Finding the pressure at which Zn2Cd3HgTe6 (P3m1) reaches the wanted minimum direct gap

Using SCAN in VASP, we search for the pressure at which the minimum direct gap of Zn2Cd3HgTe6 (P3m1) equals 0.57 eV within 0.01 eV. Before these calculations, all structures had been relaxed with PBE. At present, runs can be done only at 0, 1.5, 3, 4.5 and 6 GPa.

At 0 GPa, the first run gives 0.39 eV.

Result of the first run: too low, at the end of the range of settings. The search therefore continues on the one remaining side, with 3 GPa, which gives 0.57 eV.

The target, 0.57 eV, is met within tolerance. Search complete.